There are 10 candidates, all crystals of space group Imm2. The goal is a band gap of 0.66 eV, with a tolerance of 0.10 eV. Calculations use LDA in GPAW 26.7.0, one crystal at a time. The geometries are PBEsol-relaxed.

The mean atomic mass of all candidates is already at hand:

```
candidate  mean atomic mass (u)
AlIn2N3                    49.8
GaIn2As3                   87.4
Ti2NbCN2                   38.1
BaZrAl2O6                  37.9
GaIn2Sb3                  110.8
GaIn2P3                    65.4
AlGa2As3                   65.2
AlIn2As3                   80.2
SrHfAl2O6                  41.6
Al2In3As5                  77.3
```

Among crystals of space group Imm2, a higher mean atomic mass mostly goes with a smaller band gap. Earlier results show this. The choice of candidate follows it.

Candidate one is Al2In3As5. Result: 0.29 eV. Too low. GaIn2P3, with a lower mean atomic mass of 65.4 u, comes next. It yields 0.70 eV. The result matches 0.66 eV. This crystal is the answer.